Determination of the pressure required for a given density of HfO2 (fluorite)

This section determines, by calculation with r2SCAN in GPAW 26.7.0, the pressure that gives HfO2 (fluorite) a density of 10.955 g/cm³ to within 0.020 g/cm³. At settings other than 0, 3, 6 and 9 GPa, no runs could be done.

The search begins at 9 GPa, where the result is 11.136 g/cm³. The current result is too high, and pressure raises the density. This fixes the side on which the next setting is chosen. At 3 GPa the calculation gives 10.915 g/cm³.

As the target is enclosed by the runs at 3 GPa and 9 GPa, the next setting is 6 GPa, between them. It gives 11.027 g/cm³. No available setting meets the tolerance. The target of 10.955 g/cm³ lies between the results for the neighbouring settings 3 GPa and 6 GPa, of which 3 GPa comes closer, at 10.915 g/cm³. A straight line through the two results reaches the target near 4.1 GPa.